**Search among crystals that contain niobium for a given quasiparticle mass enhancement**

We screen 9 crystals that contain niobium for a quasiparticle mass enhancement of 1.02, within 0.01, calculating one candidate after another with PBEsol+DMFT in w2dynamics 1.1.5 on the bands of Quantum ESPRESSO 7.5. All structures had been relaxed with r2SCAN before these calculations. DMFT describes the paramagnet at 600 K. Earlier calculations give the maximum lasting d-shell moment of each candidate, listed below.

```
candidate  structure  max. lasting moment of a d shell (μB)
HfTaNb2C2       P3m1                                   0.07
Ti2Nb4C3       P-3m1                                   0.11
NbCo2Ir      Heusler                                   1.01
Sr2ZrNbO6       I4/m                                   0.34
Nb3Mo           Cmcm                                   0.13
NbMoB4        P6/mmm                                   0.14
NbMoAs4         P2/c                                   0.12
NbV2WSi4        Pmm2                                   0.29
Ta3NbAl12      Im-3m                                   0.18
```

For crystals that contain niobium, earlier results show maximum lasting d-shell moments and quasiparticle mass enhancements rising together in most cases, and the choice of candidates follows this. The first candidate is NbMoAs4, with a quasiparticle mass enhancement of 1.10. Too high, so we move to a smaller maximum lasting d-shell moment: HfTaNb2C2, with 0.07 μB, gives 1.03. This lies within tolerance, so this crystal is the one sought.